**Screening crystals of space group R-3m that contain platinum by electron mean free path at 300 K**

Among 8 crystals of space group R-3m that contain platinum, the aim was an electron mean free path at 300 K of 27.8 nm to within 0.9 nm. Each candidate was calculated in turn with PBEsol in the unnamed code. The table below lists the Drude plasma energy of each candidate from earlier calculations.

| candidate | Drude plasma energy (eV) |
|---|---|
| AgPt | 7.00 |
| AuPt | 6.91 |
| PtIr | 8.54 |
| CuPt | 7.08 |
| Pt | 7.39 |
| CoPtO2 | 4.65 |
| AlPt | 7.06 |
| Ta2Al3Pt | 3.91 |

Among crystals of space group R-3m that contain platinum, earlier results had shown that the electron mean free path at 300 K was mostly shorter where the Drude plasma energy was higher. We used this to pick candidates.

The electron mean free path at 300 K of CoPtO2, the first candidate, was 56.2 nm.

To bring the value down, we picked CuPt, with a higher Drude plasma energy of 7.08 eV, and obtained 28.3 nm.

This crystal was the one sought, which ended the search.